This section records a search for the pressure at which the mean nearest-neighbour distance of LiInO (C2/m) equals 1.94 Å to within 0.01 Å. All runs used r2SCAN in the unnamed plane-wave code. The answer has to come from runs at 0, 2, 4 and 8 GPa, as I cannot run at any other setting.

I started at 2 GPa, which gives 1.99 Å. So far the value is too high. Since pressure usually brings the atoms closer together, I moved to 4 GPa, which gives 1.97 Å. The linear estimate from the last two runs is about 7.0 GPa. I used 8 GPa, the nearest setting available, and it gives 1.94 Å. This is within the tolerance, so I ended the search here.

The runs described above are listed below in chronological order.

```
pressure (GPa)  mean nearest-neighbour distance (Å)
2                                              1.99
4                                              1.97
8                                              1.94
```